Goal: find the share of As replaced by P at which Al2Ga2InAs5 (Cm) has an effective hole mass of 0.132 mₑ, give or take 0.006 mₑ. Method: WC in SIESTA. The crystal structures were relaxed with PBE beforehand. For this check, the available settings are 20, 60, 80 and 100 %, so the answer has to come from one of those.

The first calculation, at 100 %, gives 0.257 mₑ.

First run: an extreme setting, and the value is too high. There is nothing further out in that direction, so the search moves the other way. 80 % gives 0.221 mₑ.

A linear estimate gives about 31 %. The closest available setting is 20 %, with 0.130 mₑ.

This one is inside the tolerance, and the search ends with three runs.